# A survey of films that contain oxygen for a prescribed electron affinity

Which of 12 films that contain oxygen has an electron affinity of 4.2 eV, to within 0.1 eV? To answer this, the electron affinity is calculated with LDA in CP2K for one candidate at a time. Prior to these calculations, all structures were relaxed with PBE. The table below lists the band gap of each candidate, taken from earlier calculations.

\begin{tabular}{lrrr}
\hline
candidate & crystal structure & film & band gap (eV) \\
\hline
ScHO2(010) & Pnma & 4.9 Å & 3.353 \\
MgTi2O5(001) & Cmcm & 15.2 Å & 2.026 \\
YAlO3(11-20) & R-3c & 5.3 Å & 3.823 \\
MgSn2O3(010) & P2\_1/m & 8.0 Å & 1.411 \\
Cs2HgO2(110) & I4/mmm & 6.4 Å & 1.967 \\
ScGaO3(11-20) & R-3 & 5.2 Å & 2.689 \\
La2MgTiO6(010) & P2\_1/c & 8.5 Å & 2.952 \\
CaMnO3(100) & Pnma & 5.4 Å & 0.729 \\
SnSiO4(010) & Cmmm & 9.8 Å & 1.070 \\
In2O3(0001) & R-3c & 7.4 Å & 1.403 \\
MgZnO2(11-20) & P3m1 & 9.9 Å & 1.879 \\
KIO4(001) & I4\_1/a & 9.7 Å & 2.634 \\
\hline
\end{tabular}

For films that contain oxygen, earlier results suggest that a larger band gap usually accompanies a smaller electron affinity, and the candidates are chosen with this in mind.

For In2O3(0001), the first candidate, the calculation yields 5.7 eV. To lower the result, the search moves to a larger band gap, selecting KIO4(001) (2.634 eV). The value obtained is 5.3 eV. Being too high, this value points to a crystal with a larger band gap. ScHO2(010), with 3.353 eV, is calculated next and gives 2.2 eV. The last two results, joined by a straight line, point to a band gap of about 2.889 eV. This is best matched among the remaining candidates by La2MgTiO6(010) (2.952 eV), for which the value is 3.1 eV. Drawing a straight line through the two most recent results, the target corresponds to a band gap of approximately 2.462 eV. The closest remaining candidate is ScGaO3(11-20), at 2.689 eV, which gives 4.2 eV. This crystal thus satisfies the criterion, and the search ends here.